# Finding a wanted estimated Vickers hardness among crystals of space group R3m

This section looks for an estimated Vickers hardness of 18.20 GPa among 15 crystals of space group R3m, with a tolerance of 0.50 GPa. Calculations use SevenNet-0+D3(BJ) in SevenNet 0.13.0 and are done one by one. The table below lists the volume per atom of each candidate from earlier calculations.

| candidate | volume per atom (Å³) |
|---|---|
| Al5As4P | 22.2 |
| AlGaIn2Sb4 | 32.0 |
| Si6SnC7 | 11.1 |
| Si6GeC7 | 10.5 |
| Ga5As4P | 22.3 |
| Al4GaSb2P3 | 23.2 |
| AlGa4N5 | 11.3 |
| Al2Ga2SbAs3 | 24.3 |
| AlGa4As5 | 22.9 |
| AlGa2InSbAs3 | 25.4 |
| In5As4P | 27.8 |
| AlIn4P5 | 24.4 |
| AlGa4P5 | 20.2 |
| Al2AsP | 21.5 |
| AlGa4As4P | 22.3 |

Earlier results for crystals of space group R3m show that those with a larger volume per atom mostly have a lower estimated Vickers hardness. This guides the choice. The first candidate is Al2AsP. Its estimated Vickers hardness comes out at 4.92 GPa. The value is below the target, so we pick a smaller volume per atom. Si6GeC7 has 10.5 Å³ and gives 18.23 GPa. This meets the target of 18.20 GPa. The search ends here.